# Crystals that contain zirconium: picking a crystal by its minimum direct gap

Among 11 crystals that contain zirconium, you look for a minimum direct gap of 5.1 eV, with a tolerance of 0.1 eV. The calculations run one by one in the unnamed code with HSE06. You start from structures that were already relaxed with r2SCAN. Here is the known mean atomic mass of each candidate.

| candidate | structure | mean atomic mass (u) |
|---|---|---|
| ZrS2 | Pca2_1 | 52 |
| BaZrN2 | P4/nmm | 64 |
| Ba2ZrTiO6 | P4mm | 51 |
| ZrSiO4 | I4_1/amd | 31 |
| ZrTiO4 | C2/m | 34 |
| Ca2ZrHfO6 | Fm-3m | 45 |
| Ba2ZrTiO6 | P4/mmm | 51 |
| ZrTi2Pb3O9 | Cmmm | 64 |
| Ba3Zr2O7 | I4/mmm | 59 |
| Zr3N2O3 | Cmcm | 44 |
| ZrO2 | P4_2/nmc | 41 |

The choice follows a trend from earlier results for crystals that contain zirconium. Where the mean atomic mass is higher, the minimum direct gap is mostly smaller.

The first candidate is ZrS2, and its minimum direct gap comes out as 2.0 eV. That is too low, so the next candidate has a lower mean atomic mass: ZrSiO4, with 31 u. It gives 6.7 eV. A straight line through the two latest results reaches the target at a mean atomic mass of about 38 u. The best match left is ZrO2 (41 u), and it yields 5.8 eV. The value is too high. Next is Ca2ZrHfO6, whose mean atomic mass of 45 u is higher, and the result is 5.1 eV. That matches the target of 5.1 eV, and the search ends after four runs.